Calculations (PBE, VASP) are used to find at which biaxial strain in the (0001) plane the density of V2AlC (P6_3/mmc) equals 4.961 g/cm³, to within 0.010 g/cm³. No settings other than -2, -1, 0, +1 and +2 % can be run.

Starting at -1 %, a value of 4.925 g/cm³ is found. Because stretching a crystal usually lowers its density, and the value obtained so far is too low, the search was moved to -2 %. This run gave 4.995 g/cm³. No available setting reaches 4.961 g/cm³ within the tolerance. The target falls between the results at -2 % and -1 %, two neighbouring settings. Of these, -2 % is closer, with 4.995 g/cm³. A linear estimate between the two results places the target at about -1.5 %.